Which of these 10 crystals that contain silicon has a minimum direct gap of 5.47 eV, within 0.20 eV? I answered this with PBEsol calculations in FLEUR MaX-R8.1, one candidate after another. The geometries come from an earlier relaxation with r2SCAN.

The mean atomic mass is already known for every candidate and is listed below.

| candidate | mean atomic mass (u) |
|---|---|
| Si7Ge (P-43m) | 33.7 |
| Ca2SiO4 (I4/mmm) | 24.6 |
| SiO2 (Fd-3m) | 20.0 |
| MgSiP2 (I-42d) | 28.6 |
| Si3CO8 (C2/m) | 18.7 |
| Hf2SiSnO8 (Imm2) | 52.6 |
| SiGe3O8 (R-3) | 31.2 |
| Si3Sn (C2/m) | 50.7 |
| ZnSiO3 (R-3) | 28.3 |
| Si5Ge (P-6m2) | 35.5 |

The choice is guided by earlier results for crystals that contain silicon, where a higher mean atomic mass has mostly come with a smaller minimum direct gap.

The first run, on ZnSiO3, gives 4.16 eV.

To bring the value up I go to a lower mean atomic mass: SiO2 at 20.0 u gives 5.54 eV.

So this is the one, found after two runs.